This section determines the strain along [0001] under uniaxial stress that brings the volume per atom of Ti2CN (P3m1) to 9.91 Å³, to within 0.01 Å³, using PBE as implemented in GPAW 26.7.0. Calculations are available only at the settings -2.4, -1.2, 0, +1.2 and +2.4 %.

The search begins at +2.4 %, where the result is 10.04 Å³. At this stage the value was too high. It is known that stretching a crystal usually gives it more volume. The search therefore turned to +1.2 %, and the result was 9.97 Å³. A straight line through the last two runs reaches the target at about +0.2 %. The nearest available setting is 0 %, which gives 9.90 Å³. The result falls within the tolerance, which ends the search after three runs.